Question: which of 10 crystals of space group I-4m2 has an effective electron mass of 0.142 mₑ, within 0.008 mₑ? The effective electron mass is calculated for one candidate at a time with r2SCAN in VASP 6.6.1.

Candidates and their minimum direct gap from prior calculations:

| candidate | minimum direct gap (eV) |
|---|---|
| Ga2In3P5 | 1.3 |
| Cd4HgSe5 | 0.6 |
| ZnCd4Se5 | 1.1 |
| BeCd2Te2Se | 1.4 |
| Ti2SiGeO8 | 3.1 |
| AlIn2SbAs2 | 0.5 |
| Ga2InAsP2 | 1.2 |
| Ga4InP5 | 1.7 |
| AlIn4Sb5 | 0.4 |
| Zn5Te4Se | 1.6 |

For crystals of space group I-4m2, minimum direct gap and effective electron mass have mostly risen together in earlier results: a larger minimum direct gap, a larger effective electron mass. Candidates are picked accordingly.

Run 1: AlIn2SbAs2. Result 0.043 mₑ. Since the value is below the target, Cd4HgSe5 follows, with its larger minimum direct gap of 0.6 eV. It gives 0.064 mₑ. A larger minimum direct gap should raise the result. Candidate Ga2InAsP2 (1.2 eV) gives 0.090 mₑ. Being below the target, this result points to a crystal with a larger minimum direct gap. Ga2In3P5, whose minimum direct gap is 1.3 eV, gives 0.100 mₑ. A larger minimum direct gap should raise the result. Candidate BeCd2Te2Se (1.4 eV) gives 0.142 mₑ. This crystal is the one sought. Search complete.